Picking from films with (001) faces by electron affinity

Goal: which of 10 films with (001) faces has an electron affinity of 2.465 eV, within 0.200 eV? Electron affinity calculated one candidate at a time, with PBE in GPAW. Below is the band gap for every candidate, taken from earlier calculations.

| candidate | crystal structure | film | band gap (eV) |
|---|---|---|---|
| TlI(001) | rock salt | 3.6 Å | 2.680 |
| InAs(001) | Pa-3 | 11.3 Å | 0.340 |
| BaI2(001) | Pnma | 5.4 Å | 4.181 |
| AlInO3(001) | C2/m | 11.7 Å | 0.918 |
| PbSe(001) | rock salt | 15.5 Å | 0.720 |
| RbH(001) | rock salt | 12.1 Å | 2.914 |
| ZnSnO3(001) | C2/m | 7.7 Å | 1.681 |
| MgO(001) | rock salt | 17.0 Å | 3.644 |
| NaBiSe2(001) | Fd-3m | 12.1 Å | 1.465 |
| Ba2HfO4(001) | I4/mmm | 20.4 Å | 2.751 |

Among films with (001) faces, earlier results link a larger band gap to a smaller electron affinity in most cases. The choice follows this.

1. Ba2HfO4(001) first. Result: 0.936 eV.
2. Under target, so smaller band gap next. Candidate ZnSnO3(001), band gap 1.681 eV. Result: 6.009 eV.
3. Linear estimate for band gap: 2.429 eV. TlI(001) is closest among those left, with 2.680 eV. Value 2.343 eV.

This crystal is the one we wanted. Search done after three runs.